**Choice of strain along [0001] under uniaxial stress for a target maximum zone-centre phonon frequency without LO shift in SiO2 (P6_3/mmc)**

The task in this entry is to find the strain along [0001] under uniaxial stress at which the maximum zone-centre phonon frequency without LO shift of SiO2 (P6_3/mmc) comes to 560.5 cm⁻¹, with a tolerance of 1.0 cm⁻¹. I use Vashishta in LAMMPS. For this question I am restricted to runs at -0.8, 0, +0.8 and +1.6 %.

The run at 0 % comes first and gives 569.7 cm⁻¹. This lies too high, but from one point I cannot tell which way the setting should move. A second run at -0.8 % gives 579.9 cm⁻¹. From the last two runs, a straight line points to about +0.72 %. At +0.8 %, the nearest available setting, the result is 559.9 cm⁻¹. With this value inside the tolerance, the search is complete after three runs.